Searching among point defects in crystals that contain hafnium for a given maximum gap near the Fermi level

To find which of 12 point defects in crystals that contain hafnium has a maximum gap near the Fermi level of 0.7 eV within 0.1 eV, candidates are calculated one at a time with PBE in CP2K.

The candidates and their distance to the site's neighbours, as found in earlier calculations, are as follows.

| candidate | crystal structure | defect | mean distance to neighbours (Å) |
|---|---|---|---|
| HfSiO4 | F-43m | B-doped, cell of 24 atoms | 1.4718 |
| HfSn3O8 | C2/m | 12.5% N | 2.1387 |
| HfSeS | – | I-doped, sheet, cell of 27 atoms | 3.0267 |
| Ba2ZrHfO6 | P4/mmm | 8.33% Cl | 2.5344 |
| HfTi2O6 | C2 | Zr-doped, cell of 36 atoms | 1.9703 |
| HfGeSn2O8 | Cmm2 | Bi-doped, cell of 24 atoms | 2.2371 |
| Hf2GeSnO8 | Immm | Sc-doped, cell of 36 atoms | 2.1080 |
| Li2HfMoO6 | R3 | W-doped, cell of 40 atoms | 1.9310 |
| ZrHfSi2S2 | P4mm | Sn-doped, cell of 24 atoms | 2.8699 |
| HfSe2 | – | Bi-doped, sheet, cell of 36 atoms | 2.9079 |
| HfTiO4 | F-43m | Ag-doped, cell of 24 atoms | 2.0192 |
| HfS2 | – | I-doped, sheet, cell of 36 atoms | 3.0381 |

Earlier results for point defects in crystals that contain hafnium show that those with a larger distance to the site's neighbours mostly have a smaller maximum gap near the Fermi level. This guides the choice of the next candidate.

The first candidate is HfSn3O8 with 12.5% N, with a maximum gap near the Fermi level of 1.1 eV.

Too high, so Bi-doped HfGeSn2O8 is tried next, with a larger distance to the site's neighbours of 2.2371 Å. Its result is 0.7 eV.

With this result the target is met, and the search among the crystals is complete.